Determination of the share of As replaced by N that yields a prescribed bulk modulus in BAs (zinc blende)

The aim is a bulk modulus of 169.3 GPa for BAs (zinc blende), with a tolerance of 10.0 GPa. The required share of As replaced by N is located by a series of PBEsol calculations in VASP. The settings considered here are restricted to 0, 25, 50, 75 and 100 %.

The search is begun at 0 %, where 140.8 GPa is found.

The first calculation used the setting at one end of the range and gave a value below the target. The search was accordingly restricted to the remaining side, where 25 % yielded 169.3 GPa. This lies within the tolerance, and the search was concluded after two runs.